A search among crystals with the spinel structure for a given lattice parameter a

The search covers 12 crystals with the spinel structure, with a lattice parameter a of 8.217 Å, within 0.100 Å, as the aim. One candidate at a time is calculated with PET-MAD-S 1.6 in UPET. Each candidate's mean atomic mass, known beforehand, is given below.

```
candidate,mean atomic mass (u)
CaY2Se4,76.25
Sc2ZnSe4,67.31
MgAl2O4,20.32
Y2CdSe4,86.59
V2GaO4,33.66
CdAl2O4,32.91
MgAl2S4,29.50
FeNi2S4,43.07
ZnGa2O4,38.40
Ga2CdO4,45.12
Mg2GeO4,26.46
In2CuS4,60.20
```

For crystals with the spinel structure, earlier results show that a higher mean atomic mass mostly goes with a larger lattice parameter a, and this guides the choice.

The calculation for MgAl2S4, taken first, yields 10.194 Å. Since the result lies above the target, the next candidate should have a lower mean atomic mass. The choice is MgAl2O4 (20.32 u), giving 8.077 Å. Drawn through the last two results, a straight line meets the target at a mean atomic mass of about 20.93 u. Nearest among those left is Mg2GeO4, at 26.46 u. It yields 8.248 Å. The crystal sought is thus found, its value meeting the target of 8.217 Å within the tolerance.